# Searching crystals that contain lithium for a wanted density

I looked for a density of 8.2 g/cm³, within 0.2 g/cm³, among 13 crystals that contain lithium. Each candidate was calculated in turn, using PBEsol in GPAW.

Here are the candidates with their known mean atomic masses:

\begin{tabular}{lrr}
\hline
candidate & structure & mean atomic mass (u) \\
\hline
LiO & P-62m & 11.5 \\
LiGaTe2 & P3m1 & 83.0 \\
LiSbSe2 & Cm & 71.7 \\
LiInSi & half-Heusler & 49.9 \\
LiC & rock salt & 9.5 \\
Li2GePbS4 & I-4 & 52.7 \\
Li2Ga4CuAgS8 & Amm2 & 45.0 \\
LiInAg2 & Heusler & 84.4 \\
LiGa2CuS4 & I-42m & 42.3 \\
Li9BiSb2 & Immm & 42.9 \\
NaLi5ZnGa2 & Cm & 29.2 \\
LiMgPdSn & F-43m & 64.1 \\
Na6LiAgS4 & C2/m & 31.7 \\
\hline
\end{tabular}

I chose by mean atomic mass. In earlier results for crystals that contain lithium, crystals with a higher mean atomic mass mostly have a higher density. The first candidate was Na6LiAgS4. Its density came out at 2.3 g/cm³. That is too low, so I picked a crystal with a higher mean atomic mass: LiGaTe2, at 83.0 u. It gave 5.2 g/cm³. The result was below the target. So I went to a higher mean atomic mass and chose LiInAg2 (84.4 u). That gave 8.1 g/cm³. This one fits, so I stopped here.